**Searching among crystals that contain titanium for a target volume per atom**

We search among 14 crystals that contain titanium for a crystal with a volume per atom of 11.76 Å³, within 0.30 Å³. We calculate the volume per atom for one candidate at a time with LDA in VASP.

We list the known mean atomic mass of the candidates below.

```
candidate,mean atomic mass (u)
ZrTiC2 (P6_3mc),41
TiB (Pnma),29
TiZn6W (P4/mmm),78
Ba2ZrTiO6 (Pmm2),51
TiNbCrN3 (P-3m1),39
Ba2TiPbO6 (Amm2),63
HfTiSiGe (Pm),82
TiNbC2 (P-6m2),41
BaTiAg2Sb4 (P4mm),111
TiNbFe4 (P6_3mc),61
ZrTiN2 (P4/mmm),42
TiWSi2 (Pmm2),72
MgTiB4 (P6/mmm),19
TiRu (CsCl type),74
```

We select candidates using earlier results for crystals that contain titanium, in which a higher mean atomic mass mostly accompanies a larger volume per atom.

The search begins with TiWSi2, which yields 14.14 Å³.

Since the result is too high, the next candidate has a lower mean atomic mass. TiNbFe4 (61 u) gives 11.74 Å³.

The value matches the target of 11.76 Å³ within the tolerance, so this crystal ends the search after two runs.